We seek the thickness of a film with (100) faces that brings the electron affinity of AlGaO3 (C2/m) to 4.198 eV. The tolerance is 0.010 eV. Calculations use PBE in VASP 6.6.1. Calculations are available only at 5.2, 10.4, 15.7 and 20.9 Å.

We start at 10.4 Å. This gives 4.322 eV. The result is too high. To find the direction, we run at 5.2 Å and obtain 4.417 eV.

Wrong direction. The next setting, 20.9 Å, lies on the other side and gives 4.200 eV. The result lies within the tolerance. The search ends after three runs.